This brief searches 13 crystals that contain copper for a minimum direct gap of 0.914 eV within 0.030 eV. Candidates are calculated one by one with r2SCAN+D3(BJ) in GPAW 26.7.0. Structures come from an earlier relaxation with PBE+D3(BJ).

Known values of mean atomic mass for all candidates are as follows.

| candidate | structure | mean atomic mass (u) |
|---|---|---|
| Cu2BiSbS4 | P2_1/m | 73 |
| CuAuBr2 | P-4m2 | 105 |
| AlCuBr4 | Cmmm | 68 |
| AlCuBr2Cl2 | Cm | 54 |
| Cu2BiSbTe4 | P2_1/m | 121 |
| CuAsBr4 | C2/m | 76 |
| CuSbCl4 | C2/m | 55 |
| GaCuCl4 | C2/m | 46 |
| GaCuCl4 | P2/m | 46 |
| CuSbPCl | P3m1 | 63 |
| CuBiCl4 | C2/m | 69 |
| CuAgCl2 | P-4m2 | 61 |
| GaCuBr4 | P2/m | 75 |

Earlier results for crystals that contain copper show that those with a higher mean atomic mass mostly have a smaller minimum direct gap, which guides the choice.

Candidate one is CuAsBr4: 0.365 eV. Too low, so the search moves to a lower mean atomic mass and takes GaCuCl4 (P2/m), with 46 u. The result is 0.894 eV. The search ends with this crystal, which meets the target after two runs.